## Candidates for a target transverse speed of sound among crystals that contain oxygen

Among 15 crystals that contain oxygen, one with a transverse speed of sound of 4.76 km/s, within 0.10 km/s, is sought. Calculations use MACE-MPA-0+D3(BJ) in MACE, one candidate per run. Known mean atomic mass for all candidates:

```
candidate    structure  mean atomic mass (u)
ScInCu2O4         P312                    44
Zr3HfO8             Cm                    48
AlInO3            C2/m                    38
BaSr4O5           Immm                    57
Y4Cu4SeS3O4       I4mm                    53
ScInO3          Pmn2_1                    42
HfSi2GeO8          P-1                    36
AlGaIn2O6        P-3m1                    42
AuSbO4            C2/c                    64
SiSn3O8           Immm                    43
La2TiBiO6           R3                    63
ScAlIn2O6        P-6m2                    40
LuYAl2O6         P-3m1                    41
LuScAl2O6           R3                    37
MgZnAl4O8        F-43m                    23
```

For crystals that contain oxygen, earlier results show that those with a higher mean atomic mass mostly have a lower transverse speed of sound. The next candidate is chosen on this basis. BaSr4O5 is calculated first. Its transverse speed of sound is 3.21 km/s. To raise the value, a crystal with a lower mean atomic mass is taken: AlInO3, at 38 u. Its result is 3.53 km/s. Since the value falls short of the target, MgZnAl4O8 is chosen next for its lower mean atomic mass of 23 u. Result: 5.01 km/s. Since the value exceeds the target, HfSi2GeO8 is chosen next for its higher mean atomic mass of 36 u. Result: 4.80 km/s. This crystal is the one sought. The search is complete.